# Screening of crystals of space group P-4m2 for a specified minimum direct gap

To find which of 11 crystals of space group P-4m2 reaches a minimum direct gap of 3.878 eV to within 0.100 eV, candidates were calculated in turn using mBJ as implemented in VASP. The atomic positions and cell shapes had been optimized beforehand with PBEsol. For all candidates, the mean atomic mass is known beforehand, as shown below.

```
candidate	mean atomic mass (u)
HgCdSe2	117.74
GaInSb2	107.02
In2SbAs	106.58
Li4Ti2SiGeO10	21.34
Cd4Te3Se	113.93
AlInP2	50.94
Zr2HfSiO8	43.08
MgZnTe2	86.22
GaBP2	35.62
GaAlN2	31.18
Pb2TeSe	155.24
```

For crystals of space group P-4m2, earlier calculations indicate that the minimum direct gap is mostly smaller where the mean atomic mass is higher. The search made use of this.

1. The search begins with Cd4Te3Se, which gives 1.720 eV.
2. As the value is below the target, AlInP2 is chosen next for its lower mean atomic mass of 50.94 u, and it gives 2.531 eV.
3. Since the value falls short of the target, the next candidate is Li4Ti2SiGeO10, whose mean atomic mass is lower at 21.34 u. Its result is 4.955 eV.
4. From the last two results, a linear estimate points to a mean atomic mass of about 34.49 u. Among the crystals not yet calculated, GaBP2 lies nearest, at 35.62 u, and gives 1.469 eV.
5. Drawing a straight line through the last two points suggests a mean atomic mass of roughly 25.75 u, and GaAlN2, at 31.18 u, is the closest candidate left. Its value is 3.947 eV.

Its result meets the target of 3.878 eV within the tolerance, which identifies it as the crystal sought.